Identification of a crystal with a prescribed formation energy among crystals of space group P-6m2

To identify which of 11 crystals of space group P-6m2 reaches a formation energy of −1.71 eV/atom within 0.06 eV/atom, the formation energy is calculated candidate by candidate with PBEsol+D3(BJ) as implemented in SIESTA. The following table gives the mean atomic mass of every candidate, which is known in advance.

| candidate | mean atomic mass (u) |
|---|---|
| Ga2TeSe | 87 |
| Ga2SeS | 63 |
| Zn2BrCl3 | 53 |
| NaCdCO3F | 31 |
| Mg2BrCl3 | 39 |
| KCdCO3F | 33 |
| Cd2BrCl3 | 69 |
| InSe | 97 |
| RbCdCO3F | 40 |
| CsCdCO3F | 46 |
| Ca2BrCl3 | 44 |

Earlier results for crystals of space group P-6m2 show that those with a higher mean atomic mass mostly have a higher formation energy. This trend was used to guide the choice of candidates.

For InSe, the first crystal calculated, the formation energy comes out as −0.44 eV/atom. The value is too high, and Zn2BrCl3, having a lower mean atomic mass of 53 u, is therefore examined. It gives −0.88 eV/atom. The result lies above the target. Accordingly, NaCdCO3F, whose mean atomic mass of 31 u is lower, is calculated next and gives −1.75 eV/atom. This crystal meets the target within the tolerance and is thus the one being looked for.